Sought is a crystal among 15 crystals of space group R3m that contain phosphorus whose density lies within 0.10 g/cm³ of 4.29 g/cm³. Calculations use PBE+D3(BJ) in CP2K 2026.2, one candidate after another. The mean atomic mass of each candidate is already known:

```
candidate   mean atomic mass (u)
Al4AsP3                    34.47
CdGeP2                     61.75
In2PN                      68.66
Ga2PN                      46.11
Al5Sb3AsP                  60.61
InBSbP                     69.59
Al2AsP                     39.96
AlBP2                      24.93
Al3Ga2As4P                 55.11
Al5As3P2                   42.16
Al2SbP                     51.67
Hg2PF                     112.79
AlGaIn2P4                  56.28
AlInAsP                    61.92
Ga2In2AsP3                 67.12
```

Earlier results for crystals of space group R3m that contain phosphorus show that those with a higher mean atomic mass mostly have a higher density. This guides the choice of the next candidate.

First comes Al5Sb3AsP. Its density is 3.87 g/cm³.

That is too low, so a crystal with a higher mean atomic mass comes next: Ga2In2AsP3, with a mean atomic mass of 67.12 u. It gives 4.70 g/cm³.

The straight line through the last two points meets the target at a mean atomic mass near 63.90 u. The candidate closest to this is AlInAsP (61.92 u): 4.24 g/cm³.

Since this result meets the target within the tolerance, this crystal is the answer.